**Reaching a wanted mean nearest-neighbour distance in CoSn (P6/mmm): a scan of the biaxial strain in the (0001) plane**

The aim is to find the biaxial strain in the (0001) plane at which the mean nearest-neighbour distance of CoSn (P6/mmm) reaches 2.625 Å, within 0.001 Å. Calculations with MACE-MPA-0 in MACE are used to answer this. The choice is limited to 0, +1.2, +2.4 and +3.6 %, because runs were possible only at these settings.

A first run at 0 % results in 2.612 Å. Up to this point the value was too low. It is known that stretching a crystal usually moves its atoms apart, so the search moved to +2.4 % and obtained 2.623 Å. The direction was right, but the step was too small. A run further on, at +3.6 %, gives 2.629 Å. No available setting meets the target. The results for +2.4 % and +3.6 % enclose 2.625 Å, yet both lie outside the tolerance. Of these, +2.4 % comes closest with 2.623 Å. Interpolating in a straight line gives about +2.8 % for the setting that would match.